The question here is which of 10 crystals that contain gold has a mean nearest-neighbour distance of 2.993 Å, within 0.010 Å. The mean nearest-neighbour distance is calculated for one candidate at a time with PBE in the unnamed code.

Each candidate's mean atomic mass is known in advance, as the following table shows.

```
candidate	structure	mean atomic mass (u)
Y3Au3Se4S2	R3	103.14
Al5Au4Sn3	P-42m	106.58
MgCoAu	Amm2	93.40
Co3NiAu2Sn2	Fmmm	108.36
In4Au	I4/mmm	131.25
YAuGe	P6_3mc	119.50
CsAuI3	I4/mmm	142.12
CuAuSn4Bi4	C2	157.13
Ag3AuSn4	C2/m	124.43
AuSn2Sb2	Aea2	135.58
```

As earlier results for crystals that contain gold show, those with a higher mean atomic mass tend to have a larger mean nearest-neighbour distance, which serves as a guide in choosing candidates.

First, YAuGe is calculated, giving a mean nearest-neighbour distance of 2.764 Å. To bring the value up, the next candidate is CsAuI3, whose mean atomic mass is higher at 142.12 u. The result is 2.989 Å. At 2.989 Å, the result for CsAuI3 meets the target. In all, two runs were needed.